Our target is a mean nearest-neighbour distance of 3.4165 Å for Cs5Br4Cl (I4/m), with a tolerance of 0.0030 Å. The setting we vary is the thickness of a film with (100) faces, and each run uses PBEsol in GPAW. Only the settings 5.6, 11.3, 16.9 and 22.6 Å can be used for runs.

The search begins with a run at 16.9 Å, which gives 3.4725 Å. The result lies above the target. A second run at 22.6 Å is needed to find the direction, and it gives 3.4851 Å. The result moved away from the target. A run on the other side, at 5.6 Å, gives 3.4182 Å. That is close enough to 3.4165 Å to fall within the tolerance, and the search stops after three runs.

The runs from this workflow are gathered in the table below, in the order of execution.

| thickness (Å) | mean nearest-neighbour distance (Å) |
|---|---|
| 16.9 | 3.4725 |
| 22.6 | 3.4851 |
| 5.6 | 3.4182 |